# Which of the crystals that contain oxygen meets a set shear modulus

Using MACE 0.3.16 with MACE-MPA-0, we calculate the shear modulus of 11 crystals that contain oxygen one at a time, until one reaches 92.1 GPa within 3.0 GPa.

Known values of the formation energy, taken from earlier calculations, are given for all candidates in the table.

| candidate | formation energy (eV/atom) |
|---|---|
| LaRu2BiO6 (R3) | −1.67 |
| MgHf4ZnO10 (Amm2) | −3.31 |
| LuYAl2O6 (Imm2) | −3.45 |
| LiLaZrTiO6 (P2/m) | −3.17 |
| CuBiO2 (Pnma) | −0.85 |
| Na2TeO (P31m) | −1.05 |
| Lu2Ge2O7 (Fd-3m) | −2.82 |
| ScAlCu2O4 (P-6m2) | −2.29 |
| LaY3O6 (Pm) | −3.62 |
| Ba2NbRuO6 (P4/mmm) | −2.45 |
| Mg2HfSnO6 (R3) | −2.76 |

Among crystals that contain oxygen, a higher formation energy has mostly gone with a lower shear modulus in earlier results, and the search uses this as a guide.

First up is Mg2HfSnO6: 75.2 GPa.

Since the result falls short, the next pick has a lower formation energy: LiLaZrTiO6 at −3.17 eV/atom, yielding 91.8 GPa.

This crystal is the one sought, so the search ends after two runs.